## Selection from crystals of space group I-42m by band gap

Candidates: 10 crystals of space group I-42m. Target: a band gap of 0.869 eV, within 0.060 eV. Method LDA, code SIESTA 5.4.2, one candidate per run. All calculations start from structures previously relaxed with r2SCAN. The table below lists the mean atomic mass already known for each candidate.

| candidate | mean atomic mass (u) |
|---|---|
| KNa2AsO4 | 28.0 |
| GaCd2AgO4 | 58.3 |
| Na3BiO4 | 42.7 |
| NbCu3Se4 | 74.9 |
| AlGaIn2N4 | 47.8 |
| ZnCu2GeTe4 | 96.9 |
| CoCu2SnSe4 | 77.6 |
| CoCu2PbSe4 | 88.6 |
| TaCu3Se4 | 85.9 |
| TiCoCu2Se4 | 68.7 |

In earlier results for crystals of space group I-42m, the band gap is mostly smaller when the mean atomic mass is higher. This is used to choose the next candidate. First calculated: Na3BiO4, at 1.533 eV. The value is above the target, so GaCd2AgO4 comes next. Its mean atomic mass, 58.3 u, is higher, and its result is 0.000 eV. A straight line through the last two results puts the target at a mean atomic mass of about 49.5 u. Of the remaining candidates, AlGaIn2N4 comes nearest, with 47.8 u. It gives 0.908 eV. This is the crystal sought, and the search ends.